## Pressure as a handle on the volume per atom of HfO2 (P2_1/c)

The question is at which pressure the volume per atom of HfO2 (P2_1/c) reaches 10.963 Å³, within 0.020 Å³. I answered it with PBEsol calculations in GPAW 26.7.0. The calculations can only be done at 0, 2.5, 5 and 7.5 GPa. Any answer has to come from that set.

At 0 GPa, the first calculation comes out at 11.456 Å³. As the value is too high and pressure lowers the volume per atom, the search shifts to 5 GPa. That run gave 11.127 Å³. A straight-line fit to the last two runs points to about 7.5 GPa. The nearest setting is 7.5 GPa, with a result of 10.962 Å³. That's within the tolerance, so the search is done.